Calculations with PBEsol in the unnamed plane-wave code, made for one candidate at a time, are used to identify which of 13 point defects in crystals that contain silicon has a substitution energy of 0.80 eV, within 0.10 eV. Each candidate's change in volume per atom, from earlier calculations, appears in the table below.

```
candidate  crystal structure                      defect  change in volume (%)
Co3RuSi4                  R3  Ge-doped, cell of 32 atoms                   0.7
NiSi2               fluorite  Hf-doped, cell of 24 atoms                   5.3
SiGeSn2                 P3m1  In-doped, cell of 32 atoms                  -0.2
Ni4Si3Ge                  R3  Pb-doped, cell of 32 atoms                   3.2
WSiGe                     Cm  As-doped, cell of 36 atoms                   0.6
LaFeSi                P4/nmm  Cr-doped, cell of 24 atoms                   0.8
TiSiC2                  P3m1   N-doped, cell of 48 atoms                  -0.5
NbNiSi          half-Heusler  Ta-doped, cell of 24 atoms                   0.0
TiNiSi2                 Pmmm  Zn-doped, cell of 32 atoms                   1.7
HfNi2Si2              I4/mmm  Sb-doped, cell of 25 atoms                   3.3
BaSi2                 P4_332  As-doped, cell of 24 atoms                   1.0
Si9Ge5                   R3m  Sb-doped, cell of 42 atoms                   0.9
MoSi2                 P6_222  Zr-doped, cell of 27 atoms                   2.2
```

Earlier results for point defects in crystals that contain silicon show that those with a larger change in volume per atom mostly have a higher substitution energy, and this guides the choice.

Calculation begins with Sb-doped HfNi2Si2, which gives 1.97 eV. Too high a result leads to Zn-doped TiNiSi2, a candidate with a smaller change in volume per atom (1.7 %). The calculation gives 0.78 eV. The result matches the target of 0.80 eV within the tolerance, so this is the crystal that was looked for.